We look for the strain along [010] under uniaxial stress that brings the volume per atom of Ga3As2P (Cm) to 22.444 Å³ (tolerance 0.030 Å³), using PBE in the unnamed plane-wave code. Runs are possible only at -2, -1, 0, +1 and +2 %.

We start at 0 % and get 22.700 Å³. The value so far is too high. Since stretching a crystal usually gives it more volume, the next run uses −1 %. It gives 22.570 Å³. By a straight line through the two latest runs, the target falls at about −2.0 %. The closest setting, −2 %, yields 22.437 Å³. With this result inside the tolerance, the search ends. It takes three runs in all.